**Searching mercury-doped crystals for a target substitution energy**

For 13 mercury-doped crystals, the question is which one has a substitution energy of 5.13 eV, give or take 0.20 eV. The substitution energy of each candidate is calculated in turn with MACE-MPA-0 in MACE 0.3.16.

For each candidate, the change in volume per atom is already known from earlier calculations:

| candidate | crystal structure | defect | change in volume (%) |
|---|---|---|---|
| AlIn3O6 | R3 | Hg-doped, cell of 40 atoms | 0.84 |
| Na2Be2O3 | P2_1/c | Hg-doped, cell of 28 atoms | 3.16 |
| Ga2SbAs | R3m | Hg-doped, cell of 28 atoms | 1.23 |
| BP | zinc blende | Hg-doped, cell of 54 atoms | 2.56 |
| AlGa2N3 | P3m1 | Hg-doped, cell of 24 atoms | 2.88 |
| Al2AsP | R3m | Hg-doped, +4.5% biaxial strain in the (0001) plane, cell of 28 atoms | 1.14 |
| CdSe | zinc blende | Hg-doped, cell of 32 atoms | 0.18 |
| AlAgTe2 | P3m1 | Hg-doped, cell of 36 atoms | 1.30 |
| Ag2BiO3 | Pc | Hg-doped, cell of 24 atoms | 1.65 |
| MgZnCd4S6 | P3m1 | Hg-doped, cell of 48 atoms | 0.14 |
| BeCdGe2P4 | I-4 | Hg-doped, cell of 40 atoms | −0.17 |
| CaAl2O4 | P2_1/m | Hg-doped, cell of 56 atoms | 3.47 |
| Al5Mo | R-3c | Hg-doped, cell of 48 atoms | 0.90 |

The choice of candidates follows a pattern seen in earlier results for mercury-doped crystals: a larger change in volume per atom mostly comes with a higher substitution energy. For Hg-doped AlAgTe2, the first candidate, the result is 0.00 eV. Since the value is below the target, a candidate with a larger change in volume per atom is chosen: Hg-doped CaAl2O4, at 3.47 %. Its result is 9.61 eV. Following a straight line through the previous two results, a change in volume per atom of about 2.46 % should hit the target. The candidate nearest to that is Hg-doped BP (2.56 %), giving 3.92 eV. Drawing a straight line through the last two points, the target lies near a change in volume per atom of 2.75 %. The closest candidate left is Hg-doped AlGa2N3, at 2.88 %, with a result of 5.04 eV. With this result, the search has found its crystal.